There are 11 sheets that contain molybdenum to choose from. We want one with an ionisation energy of 5.3 eV, give or take 0.1 eV. We calculate one candidate at a time with LDA in GPAW 26.7.0.

Below is the mean nearest-neighbour distance of each candidate. These numbers are from earlier calculations.

```
candidate                        form  mean nearest-neighbour distance (Å)
Mo2SeS3                  single layer                                2.393
WMoTe4                   single layer                                2.683
HfNb2MoSe4S4             single layer                                2.475
W3MoTe8                  single layer                                2.685
WMo3Te8                  single layer                                2.682
MoSe2         turned 180°, Se over Mo                                2.499
MoTeS                        4 layers                                2.489
MoSeS                    single layer                                2.419
MoTeSe                       2 layers                                2.567
MoS2                         4 layers                                2.377
W3MoSe2S6                single layer                                2.398
```

For sheets that contain molybdenum, earlier results show that the mean nearest-neighbour distance and the ionisation energy mostly move in opposite ways. So a larger mean nearest-neighbour distance points to a lower ionisation energy. I chose candidates with this in mind.

The search begins with HfNb2MoSe4S4. Its ionisation energy is 6.1 eV.

The result is above the target. The next candidate should have a larger mean nearest-neighbour distance. We choose WMo3Te8, at 2.682 Å. It gives 5.1 eV.

That value is too low. We move to a smaller mean nearest-neighbour distance and take MoTeSe, whose mean nearest-neighbour distance is 2.567 Å. The result is 4.4 eV.

For MoTeSe, the result went the wrong way. The rule of thumb does not hold here. The mean nearest-neighbour distance alone does not decide the result. The search goes on. Since the result is too low, we look for a smaller mean nearest-neighbour distance. MoTeS has 2.489 Å. Its result is 5.3 eV.

This is within the tolerance. So this crystal is the one, found after four runs.